### Searching crystals that contain silicon for a target effective electron mass

We calculate the effective electron mass of 11 crystals that contain silicon one by one with LDA in VASP until one reaches 0.196 mₑ within 0.010 mₑ. Earlier calculations give the band gap of each candidate, as the following table lists.

```
candidate      structure  band gap (eV)
SiGeO4             I-4m2            3.4
Hf4TiSi2SnO16      P-4m2            3.8
Si2GeN4               Pm            3.7
Mg2SiO4            P-3m1            4.9
Li2SiGeO5             Cc            4.2
ZnCu2SiS4          I-42m            1.3
Y2Si3O9         P6_3/mcm            4.6
Si2GeO6               C2            4.8
SnSiO4                Pc            2.7
SiGe                R-3m            0.3
Si7SnC8             P3m1            0.6
```

For crystals that contain silicon, earlier results link a larger band gap to a mostly larger effective electron mass, and the search relies on this link.

The first candidate is Si7SnC8, and its effective electron mass comes out as 0.410 mₑ. Since the result is too high, the next candidate has a smaller band gap. We choose SiGe (0.3 eV) and obtain 0.203 mₑ. This crystal meets the target of 0.196 mₑ, and the search stops.